**Search for a target maximum zone-centre phonon frequency without LO shift among crystals of space group Cm**

The aim is to find, among 10 crystals of space group Cm, a crystal whose maximum zone-centre phonon frequency without LO shift equals 135 cm⁻¹ to within 30 cm⁻¹. Candidates are evaluated successively by PET-OMat-S+D3(BJ) calculations with UPET. For each candidate, the bulk modulus has been determined in earlier calculations. These values are collected below.

| candidate | bulk modulus (GPa) |
|---|---|
| Al8Se5S3 | 29 |
| Al2Ga5InP8 | 80 |
| Al2Ga5InAs8 | 65 |
| ZnAlCuSe3 | 68 |
| Bi5SbTe8Se | 39 |
| B2PN | 184 |
| Ti2TaVO8 | 176 |
| Al2Ga5InSb8 | 50 |
| In3Se2S | 28 |
| Bi2I5Br | 10 |

Earlier results for crystals of space group Cm show that those with a higher bulk modulus mostly also have a higher maximum zone-centre phonon frequency without LO shift. This tendency guides the choice of candidates.

The initial candidate, B2PN, returns a maximum zone-centre phonon frequency without LO shift of 1071 cm⁻¹. The value lies above the target. The next candidate, Bi2I5Br, has a lower bulk modulus of 10 GPa and gives 145 cm⁻¹. Accordingly, this is the crystal in question, and the search ends here.